Question: which of 10 crystals that contain indium has a band gap of 0.60 eV, within 0.08 eV? The band gap is calculated with SCAN in GPAW, one candidate at a time. Geometries were not relaxed here. They were taken from a relaxation with PBE. Candidates and their known mean atomic mass:

| candidate | structure | mean atomic mass (u) |
|---|---|---|
| InCoCu | P3m1 | 79 |
| AlGaIn2P4 | P-42m | 56 |
| InAlN2 | R-3m | 42 |
| InSbAsP | Pmm2 | 86 |
| Ga3InO6 | R3 | 42 |
| InCuSe2 | I-42d | 84 |
| Al3InB2N6 | P3m1 | 25 |
| GaIn2P3 | P3m1 | 65 |
| Ga2InBiAs2 | P3m1 | 102 |
| AlInAsP | Pmm2 | 62 |

For crystals that contain indium, earlier results indicate that the band gap is mostly smaller where the mean atomic mass is higher. The search uses this to decide which candidate to try.

First candidate: Ga2InBiAs2, with 0.00 eV. Too low, so the search moves to a lower mean atomic mass. InSbAsP has 86 u and gives 0.00 eV. Below the target. A lower mean atomic mass is needed, so AlInAsP comes next, with 62 u. Its result is 1.26 eV. A linear estimate from the last two results gives a mean atomic mass of about 75 u. The nearest candidate left is InCoCu (79 u). Result: 0.00 eV. By a straight line through the two latest results, the target lies near a mean atomic mass of 71 u. GaIn2P3 is closest among the rest, at 65 u, and gives 0.72 eV. No match found. Going by the results so far and the search rule, the wanted crystal should have a mean atomic mass from 65 u to 79 u. No untried candidate has a mean atomic mass in this range. The closest result was 0.72 eV, for GaIn2P3.